Looking through crystals of space group P3m1 for a set value of Young's modulus

Runs with PET-OMat-S in UPET are made on 9 crystals of space group P3m1, one candidate at a time, to find one with a Young's modulus of 63 GPa to within 8 GPa.

Values of mean nearest-neighbour distance already calculated for the candidates:

| candidate | mean nearest-neighbour distance (Å) |
|---|---|
| Co2NiSiGe | 2.3508 |
| TaCr3CN3 | 2.0650 |
| Sr4Al3GaSi4H4 | 2.1223 |
| Ti2CoCuSn2 | 2.5893 |
| InPdSn | 2.7697 |
| CuAgIr | 2.6660 |
| InCoAgPd | 2.7118 |
| TaNbCrMoC2 | 2.1030 |
| MgCd2CuS4 | 2.4443 |

Earlier results for crystals of space group P3m1 show that those with a larger mean nearest-neighbour distance mostly have a lower Young's modulus, which guides the choice here.

First up is Ti2CoCuSn2, which gives 114 GPa. That is too high, so a crystal with a larger mean nearest-neighbour distance is next: InCoAgPd, whose mean nearest-neighbour distance is 2.7118 Å. It gives 79 GPa. On a straight line through the last two results, the target would lie at a mean nearest-neighbour distance of roughly 2.7678 Å. Among the remaining candidates InPdSn comes closest, with 2.7697 Å. It gives 60 GPa. This is the crystal we were looking for, so the search stops here.